## Biaxial strain in the (0001) plane needed for a chosen band gap in TiSiC2 (P6_3mc)

The aim here is to find the biaxial strain in the (0001) plane at which TiSiC2 (P6_3mc) has a band gap of 0.763 eV, to within 0.020 eV. The runs were done with PBE in Quantum ESPRESSO. Bear in mind that we can only look at -3, -2, -1 and 0 %, since those are the settings for which runs can be done here.

The search begins at 0 %, which gives 1.022 eV.

The first run sat at one end of the available settings and its value came out too high. That leaves only the settings on one side, so the next run uses -1 %, which gives 0.898 eV.

A straight-line estimate through the last two runs lands at about -2.1 %. Since -2 % is the nearest available setting, that was run next, giving 0.773 eV.

That meets the target within the tolerance, which ends the search after three runs.